### Matching a required band gap of AlAgO2 (R-3m) through the strain along [0001] under uniaxial stress

The aim of this part was to find the strain along [0001] under uniaxial stress at which the band gap of AlAgO2 (R-3m) reached 2.95 eV, within 0.02 eV. To answer this, calculations were run with HSE06@PBE in GPAW 26.7.0. Before these calculations, all structures had been relaxed with PBEsol. The only settings at which runs could be carried out were -3.6, -2.4, -1.2 and 0 %.

The first setting tried was 0 %, and the result was 2.82 eV. With the first result too low at the outermost setting, only one direction was left to search. I then ran -1.2 %, and it gave 2.95 eV. Since this lay within the tolerance, no further runs were needed, and two runs had been made in total.